# CaSi (Cmcm): finding the pressure that gives a chosen lattice parameter c

Goal: find the pressure at which CaSi (Cmcm) has a lattice parameter c of 3.832 Å (±0.006 Å). All runs used PBEsol in VASP 6.6.1. Runs are only available at 0, 2, 4, 6 and 8 GPa.

A first run at 6 GPa gives 3.774 Å.
The value is too low, and since pressure usually shortens the lattice parameters, the next run uses 2 GPa. It gives 3.832 Å.
Close enough to 3.832 Å, so that ends the search after two runs.